The aim here is to find the biaxial strain in the (0001) plane at which the density of ZrNCl (R-3m) comes to 4.67 g/cm³, within 0.01 g/cm³. Each step is a rev-vdW-DF2 calculation run in VASP 6.6.1. Calculations are available only at -4.5, -3, -1.5 and 0 %, so the answer has to be one of these settings.

The search opens with a run at 0 %, which gives 4.50 g/cm³. The value so far is too low. Since stretching a crystal usually lowers its density, the next setting to try is -1.5 %, which gives 4.58 g/cm³. A linear estimate based on the last two results gives about -3.2 %. The closest setting available is -3 %, and there the result is 4.67 g/cm³. This is within the tolerance, so the search ends here.